Which strain along [100] under uniaxial stress brings the band gap of Si2N2O (Cmc2_1) to 6.601 eV, within 0.020 eV, was established by successive HSE06 calculations with VASP 6.6.1. All calculations start from geometries that had been relaxed with PBE. Calculations are available only at -2, -1, 0, +1 and +2 %, so the search is confined to these settings.

Starting at 0 %, the calculation gives 6.450 eV. To learn how the value responds, a second run at -2 % follows the first, too low, result. It gives 6.592 eV. This is close enough to the target of 6.601 eV, and the search ended after two runs.